For InB3AsN3 (Pmm2), we search for the pressure that gives a lattice parameter c of 8.056 Å, with a tolerance of 0.010 Å. The calculations use PBE+D3(BJ) in VASP. The available settings are 0, 0.5, 1 and 2 GPa. Nothing in between can be computed.

At 0 GPa, our first calculation gives 8.315 Å. It helps to remember that pressure usually shortens the lattice parameters. Our value is too high, so 0.5 GPa is the next setting on the right side, and it gives 8.250 Å. From the last two runs, a linear estimate puts the target at roughly 1.99 GPa. We run at 2 GPa, as close as we can get, and obtain 8.059 Å. The result lies within the tolerance, which completes the search.